Choosing pressure to set the volume per atom of Zr2HfNbO8 (P-4m2)

At which pressure does the volume per atom of Zr2HfNbO8 (P-4m2) reach 10.608 Å³, within 0.030 Å³? I answer this with PBEsol calculations in Quantum ESPRESSO. The settings I can compute are limited to 0, 4, 8 and 12 GPa.

Starting at 0 GPa, I get 10.825 Å³.
My current result is too high, and pressure lowers the volume per atom. I therefore chose 8 GPa and obtained 10.433 Å³.
Fitting a straight line to the last two runs, I expect the target near 4.4 GPa. The run at 4 GPa, the nearest option, gives 10.617 Å³.
The value is close enough to 10.608 Å³, so I end the search after three runs.